### Finding a crystal with a given formation energy among crystals of space group P-3m1

Which of 10 crystals of space group P-3m1 has a formation energy of -1.0615 eV/atom, within 0.0400 eV/atom? We calculate the formation energy for one candidate at a time, with SCAN in GPAW 26.7.0.

Earlier calculations give the volume per atom of each candidate. The table lists them.

```
candidate,volume per atom (Å³)
Ga2PbH2,15.66
Al3Ni2,13.36
Mg2CdAs2,21.90
HfMoP2,15.86
BaMg2As2,27.07
SrMg2As2,24.99
In3Ni2,17.26
BaGa2H2,17.61
LiAg2,16.29
CaMg2As2,23.26
```

We draw on earlier results for crystals of space group P-3m1. In these, a larger volume per atom mostly means a lower formation energy. That steers the choice.

HfMoP2 goes first. It gives -0.8630 eV/atom. Above the target. Next comes In3Ni2, with a larger volume per atom of 17.26 Å³. It gives -0.2311 eV/atom. Against expectation, In3Ni2 takes us further from the target. Other factors besides the volume per atom matter. We keep searching. We need a lower value, so we move to a larger volume per atom. SrMg2As2 has 24.99 Å³ and gives -1.1153 eV/atom. The last two results give a linear estimate: a volume per atom of about 24.52 Å³. We take CaMg2As2, at 23.26 Å³, as the nearest remaining candidate. It gives -1.0889 eV/atom. This crystal fits the target of -1.0615 eV/atom. We end the search here.